Finding a target minimum direct gap among crystals of two elements

Which of 15 crystals of two elements has a minimum direct gap of 6.953 eV, within 0.300 eV? The minimum direct gap is calculated with HSE03 in VASP, one candidate at a time. All structures used here come from an earlier relaxation with PBEsol. We already have the mean atomic mass for all candidates, as listed here.

\begin{tabular}{lr}
\hline
candidate & mean atomic mass (u) \\
\hline
TiO2 (P4\_2/nmc) & 26.62 \\
Rb2Se (antifluorite) & 83.30 \\
SnO2 (I4\_1/amd) & 50.24 \\
Rb2S (antifluorite) & 67.67 \\
Al2O3 (R-3c) & 20.39 \\
SiSe2 (I-42d) & 62.01 \\
AgP2 (P2\_1/c) & 56.61 \\
CdO (wurtzite) & 64.20 \\
Al2S3 (R3) & 30.03 \\
SrF2 (fluorite) & 41.87 \\
AlN (rock salt) & 20.49 \\
BeO (wurtzite) & 12.51 \\
SrO (rock salt) & 51.81 \\
SrS (rock salt) & 59.84 \\
WO3 (P4/nmm) & 57.96 \\
\hline
\end{tabular}

Among crystals of two elements, a higher mean atomic mass has mostly gone with a smaller minimum direct gap in earlier results. The search uses this to pick candidates. Candidate 1 is SiSe2. The calculation gives 3.079 eV. That is below the target, so the next candidate has a lower mean atomic mass: Al2S3, at 30.03 u. It gives 2.925 eV. Al2S3 does not follow the rule of thumb: its result is further from the target. Other factors besides mean atomic mass play a part, so we go on. Since the value lies below the target, we take BeO, whose mean atomic mass is lower at 12.51 u. Its result is 9.248 eV. A straight line through the last two results puts the target at a mean atomic mass of about 18.87 u. Of the crystals left, Al2O3 comes nearest, at 20.39 u, and gives 7.673 eV. The linear estimate from the last two results is a mean atomic mass of about 23.99 u. The closest remaining candidate is TiO2 (26.62 u). It gives 3.761 eV. From the last two results, a straight line meets the target at a mean atomic mass of roughly 21.54 u. Among those left, AlN is nearest with 20.49 u, and its result is 6.934 eV. Since this lies within the tolerance, the search ends with this crystal.